At which share of Ge replaced by Sn does the volume per atom of SiGe (Cm) come to 23.440 Å³, within 0.400 Å³? This question is addressed by PBE calculations performed with SIESTA. No settings other than 0, 33.3, 66.7, 83.3 and 100 % were included in the calculations.

At 100 %, the first run returns 28.177 Å³. The starting setting lay at the end of the available range and produced a value that was too high. Only settings on one side are thus admissible, and 66.7 %, tested next, gives 26.148 Å³. From a linear estimate through the last two points, the target should lie at roughly 22 %. At 33.3 %, the closest available setting, we obtain 24.253 Å³. The direction of the last step was correct but its size too small. Continuing to 0 % gives 22.387 Å³. The target of 23.440 Å³ lies between the results for the adjacent settings 0 % and 33.3 %, yet neither falls within the tolerance. The closer of the two is 33.3 %, at 24.253 Å³, and linear interpolation places the target at approximately 19 %.